The question was at which pressure the mean nearest-neighbour distance of GaAgTeO (R3m) reached 2.491 Å, within 0.003 Å. We answered it with LDA calculations in the unnamed code. The available settings were 0, 2, 4 and 8 GPa. No others could be used.

At 0 GPa, the first run gave 2.498 Å.

The current value was too high. The next step followed from the fact that pressure usually brings the atoms closer together. We chose 2 GPa. It gave 2.490 Å.

This was within the tolerance. The search stopped.

An interpolation between the runs placed exactly 2.491 Å at about 1.75 GPa.